For Al2Ga2SbAs3 (Fmm2), we look for the pressure that gives a volume per atom of 23.1 Å³, to within 0.1 Å³. Each run is a GFN1-xTB calculation in tblite 0.8.0. We can carry out runs at 0, 1, 2, 3 and 4 GPa and at no other settings.

Starting at 0 GPa, we find 23.9 Å³.

So far the value is too high. Physics gives a clear hint here: pressure lowers the volume per atom. Following that hint, we move to 2 GPa and obtain 23.1 Å³. The search is finished, since this value is close enough to 23.1 Å³. It took two runs.